## Screening of crystals of space group Pmm2 for a chosen transverse speed of sound

This search looks through 12 crystals of space group Pmm2 for a transverse speed of sound of 1.76 km/s, within 0.10 km/s. I ran PET-OMat-S calculations in UPET for one candidate after another. Earlier calculations provide the mean nearest-neighbour distance for all candidates. I list them here.

```
candidate     mean nearest-neighbour distance (Å)
MnFe2Co3Ni6                                2.4771
Ti3MoSi4                                   2.6152
Al3Ga3Sb4As2                               2.6046
NbCo2Ru                                    2.6158
Sc5In3N8                                   2.2575
TaVCN                                      2.1418
VNi2Si                                     2.4323
Fe3Ni4Pd2Pt3                               2.5743
CoAg2Au                                    2.8048
InAg6Sn                                    2.9320
TaNb3Bi2As2                                2.7229
Zn3Ag3Sn2                                  2.8271
```

Earlier results for crystals of space group Pmm2 show that those with a larger mean nearest-neighbour distance mostly have a lower transverse speed of sound. I use this to guide the choice.

My first calculation was for Zn3Ag3Sn2. It gave 1.10 km/s. Since the value falls short of the target, I took NbCo2Ru, whose mean nearest-neighbour distance is smaller at 2.6158 Å. The result was 3.30 km/s. A straight line through the last two results puts the target at a mean nearest-neighbour distance of about 2.7637 Å. Of the remaining candidates, TaNb3Bi2As2 comes nearest (2.7229 Å), and it gave 2.47 km/s. The two latest results, joined by a straight line, point to a mean nearest-neighbour distance of roughly 2.8145 Å. I chose CoAg2Au, whose mean nearest-neighbour distance of 2.8048 Å is closest, and got 1.56 km/s. None of the candidates met the target of 1.76 km/s. From the search rule and the results of four runs, I expect the wanted crystal to have a mean nearest-neighbour distance between 2.7229 Å and 2.8048 Å. No untried candidate lies in that interval. My closest result is 1.56 km/s, for CoAg2Au.